# Searching crystals of space group Pmmm that contain platinum for a wanted density

Sought is a crystal among 11 crystals of space group Pmmm that contain platinum whose density lies within 0.1 g/cm³ of 10.8 g/cm³. Calculations use MACE-MPA-0 in MACE 0.3.16, one candidate after another. Known in advance is the mean atomic mass of every candidate:

| candidate | mean atomic mass (u) |
|---|---|
| MnFePt2 | 125.24 |
| CoNiPdPt | 104.78 |
| Fe2Ni4PdPt | 81.00 |
| NiPdPt2 | 138.82 |
| Co2PdPt | 104.84 |
| MnFe3Ni5Pt3 | 91.76 |
| MnFeCo5Pt | 75.07 |
| NbAlCoPt | 93.48 |
| Fe3Co3Pt2 | 91.81 |
| Fe2Ni3Pt3 | 109.13 |
| FeCo2Pt | 92.20 |

Earlier results for crystals of space group Pmmm that contain platinum show that those with a higher mean atomic mass mostly have a higher density. This guides the choice of the next candidate.

For MnFePt2, the first candidate, the calculation gives 14.4 g/cm³.

The result lies above the target, so Fe2Ni4PdPt, whose mean atomic mass is lower at 81.00 u, is tried. It gives 10.8 g/cm³.

Here the crystal meets the target of 10.8 g/cm³, and no further candidates need checking.